## Matching a required formation energy within a set of crystals that contain hafnium

Among 12 crystals that contain hafnium, one is sought whose formation energy equals −3.229 eV/atom within 0.100 eV/atom. The candidates are calculated one after the other with PBE in VASP. The table below lists the mean nearest-neighbour distance of each candidate, as obtained in earlier calculations.

```
candidate            mean nearest-neighbour distance (Å)
Hf2NbPb3O9 (P4/mmm)                               2.2145
ZrHf2O6 (C222)                                    1.9525
Hf2CrWN2 (P4mm)                                   2.1737
Hf3TiN4 (R-3m)                                    2.2288
HfCu (CsCl type)                                  2.8034
Hf2TiNbSi8 (Pmm2)                                 2.5461
Hf2RuSiN4 (Pmmm)                                  2.0747
HfTi3C4 (C2/m)                                    2.1756
CaSc2HfO6 (R32)                                   2.0380
Hf2WMoN4 (P-6m2)                                  2.1899
HfNb3O8 (Pmm2)                                    2.0363
ZrHf3Ti2N6 (Pm)                                   2.1992
```

The choice is guided by earlier results for crystals that contain hafnium: where the mean nearest-neighbour distance is larger, the formation energy is mostly higher as well.

For Hf2CrWN2, the first candidate, the calculation gives −1.135 eV/atom.

As the value exceeds the target, the next candidate should have a smaller mean nearest-neighbour distance. This is ZrHf2O6, at 1.9525 Å, which gives −3.271 eV/atom.

This crystal therefore satisfies the condition, and the search ends after two runs.